Which of 12 crystals that contain calcium has an effective hole mass of 0.325 mₑ, give or take 0.020 mₑ? To answer this, we calculate the effective hole mass of one candidate after another, using WC in FLEUR MaX-R8.1. Before these calculations, all structures were relaxed with a different method, PBEsol.

From earlier calculations we know the minimum direct gap of each candidate, and these values are collected in the table that follows.

| candidate | minimum direct gap (eV) |
|---|---|
| CaZnSe2 (P3m1) | 1.34 |
| CaPbSe2 (R-3m) | 1.26 |
| CaMg2Sb2 (P-3m1) | 1.39 |
| BaCa2S3 (P-3m1) | 2.43 |
| CaHfS3 (P3m1) | 1.44 |
| CaHfAl2O6 (Imm2) | 4.19 |
| CaS (rock salt) | 3.02 |
| Ca2PCl (R-3m) | 1.64 |
| CaZn2As2 (P-3m1) | 0.42 |
| Ca3BiCl3 (Pm-3m) | 1.65 |
| CaPb3Se2S2 (R-3m) | 0.60 |
| Ca3AsI3 (Pm-3m) | 1.19 |

Among crystals that contain calcium, earlier results show that the effective hole mass is mostly larger when the minimum direct gap is larger, which gives us a sensible order in which to test the candidates.

As a first candidate we take CaZnSe2, which gives 0.640 mₑ. Too high. A crystal with a smaller minimum direct gap should bring us closer, so we try CaZn2As2 with 0.42 eV, which gives 0.142 mₑ. A straight line through the last two results puts the target at a minimum direct gap of about 0.76 eV. Of the candidates left, CaPb3Se2S2 is closest, at 0.60 eV. It gives 0.169 mₑ. That falls short of the target, so we move to Ca3AsI3, which has a larger minimum direct gap of 1.19 eV. The calculation gives 0.314 mₑ. That makes this crystal the one sought, and no further candidates need to be checked.